# The share of I replaced by Cl at which CuI (zinc blende) attains a prescribed mean nearest-neighbour distance

We determine the share of I replaced by Cl for which the mean nearest-neighbour distance of CuI (zinc blende) comes to 2.3545 Å, within 0.0090 Å, by a sequence of calculations with PBEsol in Quantum ESPRESSO. At settings other than 0, 25, 50, 75 and 100 %, no runs could be done.

The calculation at 0 % serves as a starting point and gives 2.5687 Å. The first run was made at one end of the available range of settings, and its value was too high. Only settings on one side therefore remain, and the next run, at 25 %, gives 2.4249 Å. The change was in the right direction but insufficient, so the setting is moved further to 50 %. This gives 2.3819 Å. A linear estimate from the last two results places the target near 66 %. The run is made at 75 %, the closest available setting, and yields 2.3348 Å. The target of 2.3545 Å falls between the results for 50 % and 75 %, two adjacent settings, and outside the tolerance of both. The result for 75 %, 2.3348 Å, is the closer. Connecting the two results by a straight line gives about 65 % as the point where the target is reached.